PET-MAD-S 1.6 calculations in UPET are used to find the strain along [100] under uniaxial stress at which Bi2SeO2 (I4/mmm) has a uniaxial stress of −0.92 GPa, to within 0.20 GPa. Runs are limited to -1.5, -0.75, +0.75 and +1.5 %.

Run 1 at +0.75 % yields 0.93 GPa. The last result is too high, and more stretching needs more tensile stress. The next run therefore uses −0.75 % and gives −0.94 GPa. This meets the target within the tolerance, and no further runs are needed. Exactly −0.92 GPa corresponds to about −0.734 %, by interpolation.